Which strain along [001] under uniaxial stress gives RbNbO3 (Amm2) the wanted density

Aim: find the strain along [001] under uniaxial stress at which RbNbO3 (Amm2) has a density of 5.64 g/cm³, within 0.01 g/cm³. Calculations with PBEsol in VASP 6.6.1. Only the following settings are open for runs: -2.4, -1.2, 0, +1.2 and +2.4 %.

First run at 0 %: 5.60 g/cm³. So far the value is too low. The next run uses -2.4 %, chosen because stretching a crystal usually lowers its density. It gives 5.70 g/cm³.

The last two runs, joined by a straight line, put the target near -1.0 %. At -1.2 %, the nearest setting, the result is 5.65 g/cm³. The target was 5.64 g/cm³, and this result is within tolerance. Done.